The search covers 14 point defects in crystals that contain nitrogen for a defect formation energy of 2.54 eV, within 0.30 eV. Each candidate is run separately with PBEsol in VASP 6.6.1.

The outward shift of the neighbours of every candidate is known from earlier calculations and listed below.

\begin{tabular}{lrrr}
\hline
candidate & crystal structure & defect & mean outward shift of neighbours (Å) \\
\hline
AlInBN3 & Cm & Al-on-In antisite (site 2 of 2), cell of 36 atoms & -0.190 \\
Mg2SiSnN4 & I-4 & Sn-on-Mg antisite (site 1 of 2), cell of 32 atoms & 0.148 \\
Hf4CN3 & I4/mmm & N vacancy (site 1 of 2), cell of 31 atoms & 0.053 \\
SiGeSnN4 & Pm & Sn vacancy (site 1 of 2), cell of 27 atoms & 0.634 \\
B5P4N & Cm & P vacancy (site 1 of 4), cell of 29 atoms & 0.177 \\
Sc3InN4 & I4/mmm & Sc-on-In antisite, cell of 32 atoms & -0.058 \\
Si3GeSn2N8 & Pm & Ge-on-Si antisite (site 2 of 3), cell of 28 atoms & 0.083 \\
HfNbN2 & P-6m2 & Nb vacancy, cell of 35 atoms & 0.103 \\
Al3Ga3PN5 & P3m1 & N vacancy (site 5 of 5), cell of 35 atoms & -0.083 \\
Sc2AlIn2N5 & R3m & Al-on-In antisite (site 1 of 2), cell of 40 atoms & -0.134 \\
Y2Sc2AlN5 & R3m & Y vacancy (site 1 of 2), cell of 29 atoms & 0.163 \\
Ti2Mo2CN & I-4m2 & Mo vacancy, cell of 29 atoms & -0.004 \\
HfTi5N6 & P-3m1 & Ti vacancy (site 1 of 3), cell of 47 atoms & 0.069 \\
TaWMoN3 & P3m1 & W vacancy, cell of 23 atoms & 0.055 \\
\hline
\end{tabular}

Since a larger outward shift of the neighbours has mostly meant a higher defect formation energy for point defects in crystals that contain nitrogen in earlier results, the next candidate is picked by its outward shift of the neighbours. First candidate: the Al-on-In antisite in Sc2AlIn2N5, with a defect formation energy of −2.27 eV. The result is too low. Next comes the Sn-on-Mg antisite in Mg2SiSnN4, whose outward shift of the neighbours is larger (0.148 Å). It gives 4.50 eV. A straight line through the last two results puts the target at an outward shift of the neighbours of about 0.066 Å. Of those left, the Ti vacancy in HfTi5N6 comes nearest (0.069 Å) and gives 3.97 eV. The result is too high. Next comes the Sc-on-In antisite in Sc3InN4, whose outward shift of the neighbours is smaller (−0.058 Å). It gives −4.81 eV. From the last two results, a straight line points to an outward shift of the neighbours near 0.048 Å. The N vacancy in Hf4CN3 is nearest among those left, with 0.053 Å, and gives 3.97 eV. To come down, the next choice is the Mo vacancy in Ti2Mo2CN, whose outward shift of the neighbours of −0.004 Å is smaller. It gives 2.60 eV. The result meets the target of 2.54 eV, which ends the search with this crystal.